### Picking a candidate from crystals that contain aluminium by minimum direct gap

The question is which of 10 crystals that contain aluminium has a minimum direct gap of 0.9 eV, within 0.2 eV. We calculate the minimum direct gap one candidate at a time with optB88-vdW in SIESTA. Here is the known mean atomic mass for every candidate.

```
candidate          mean atomic mass (u)
Al3InAs4 (P-43m)                  61.93
AlBP2 (R3m)                       24.93
AlGaInP3 (P3m1)                   50.74
YAlO3 (R-3c)                      32.78
YAlO3 (Pnma)                      32.78
TaAlO4 (Cmmm)                     45.32
Al3InP4 (P-43m)                   39.96
Al3InSb4 (P-43m)                  85.35
Sr2NbAlO6 (Fm-3m)                 39.11
LaAlO3 (Imma)                     42.78
```

Earlier work on crystals that contain aluminium gives a useful rule of thumb: higher mean atomic mass, mostly smaller minimum direct gap. That is what steers the next pick. Starting with Al3InP4, we get a minimum direct gap of 1.8 eV. The result is above target, so a higher mean atomic mass is called for. AlGaInP3 has 50.74 u and comes out at 0.8 eV. That matches the target of 0.9 eV, and the search ends with this crystal.